## Screening of films with (110) faces that contain ruthenium for a target work function

The search covers 13 films with (110) faces that contain ruthenium, with the aim of finding a work function of 4.10 eV (tolerance 0.03 eV). Candidates were calculated one after another with PBE in GPAW.

Earlier calculations give the following values of the mean nearest-neighbour distance for the candidates.

| candidate | crystal structure | film | mean nearest-neighbour distance (Å) |
|---|---|---|---|
| TaAlCoRu(110) | P4mm | 4.4 Å | 2.4854 |
| Al3Ru5Si2(110) | – | 11 Å, Si at the surface | 2.5426 |
| Al3NiRu(110) | I4mm | 6.5 Å | 2.5020 |
| Al2CuRu(110) | P4/mmm | 4.3 Å | 2.5681 |
| HfAlRu2(110) | – | 9 Å, Al at the surface | 2.6379 |
| Fe2Ru5(110) | – | 9 Å, Fe at the surface | 2.5556 |
| AlRu(110) | – | 11 Å, Al at the surface | 2.5895 |
| LiGa2Ru(110) | Heusler | 4.3 Å | 2.5633 |
| Co2RhRu(110) | P4/mmm | 7.4 Å | 2.5013 |
| FeRu(110) | CsCl type | 6.3 Å | 2.5194 |
| TaAlNiRu(110) | P4mm | 10.7 Å | 2.5530 |
| Hf2NiRu(110) | Heusler | 6.8 Å | 2.7130 |
| RuOsAs4(110) | P2/m | 10.6 Å | 2.4258 |

For films with (110) faces that contain ruthenium, earlier results indicate that the work function tends to be smaller when the mean nearest-neighbour distance is larger. This was used to select the next candidate.

Starting with TaAlNiRu(110), the work function comes out as 4.45 eV.

Since the value exceeds the target, HfAlRu2(110) was taken next because of its larger mean nearest-neighbour distance of 2.6379 Å. The result is 4.55 eV.

HfAlRu2(110) moved the result away from the target. The mean nearest-neighbour distance thus does not fully govern the outcome, and the search was continued. Since the value exceeds the target, Hf2NiRu(110) was taken next because of its larger mean nearest-neighbour distance of 2.7130 Å. The result is 4.12 eV.

This crystal is the one sought, and the search ends after three runs.